For W2Mo2SeS7 (P3m1), we search for the biaxial strain in the (0001) plane that brings the density to 6.54 g/cm³, allowing a deviation of 0.02 g/cm³. All runs use SevenNet-l3i5+D3(BJ) in SevenNet. Only the following settings are available for runs: -2, -1, 0, +1 and +2 %.

A first calculation at 0 % yields 6.74 g/cm³. At this stage the value is too high. Physics helps with the next step: stretching a crystal usually lowers its density. We therefore choose +1 %, which gives 6.64 g/cm³.

A straight line through the last two runs reaches the target at about +2.0 %. The nearest available setting is +2 %, which gives 6.55 g/cm³. That is within the tolerance, and the search is complete.

Here is the full list of runs from this exercise, kept in the order of calculation.

```
strain (%),density (g/cm³)
0,6.74
1,6.64
2,6.55
```